We seek the biaxial strain in the (10-10) plane at which the density of SiC (P3m1) equals 3.15 g/cm³ to within 0.01 g/cm³. The calculations use PBEsol as implemented in VASP. Runs are limited to -2.4, -1.2, 0, +1.2 and +2.4 %, and no intermediate settings are available.

We begin at 0 %, which gives 3.22 g/cm³.

So far the value is too high. It is known that stretching a crystal usually lowers its density. The search therefore moves to +2.4 %, which gives 3.09 g/cm³.

Drawing a straight line through the two most recent points gives about +1.3 % for the target. The closest setting we can use is +1.2 %, and it yields 3.15 g/cm³.

The target value is thus reached within the tolerance, and the search ends at this point.

The table below gives the complete set of runs described here, in chronological order.

\begin{tabular}{lr}
\hline
strain (\%) & density (g/cm³) \\
\hline
0 & 3.22 \\
2.4 & 3.09 \\
1.2 & 3.15 \\
\hline
\end{tabular}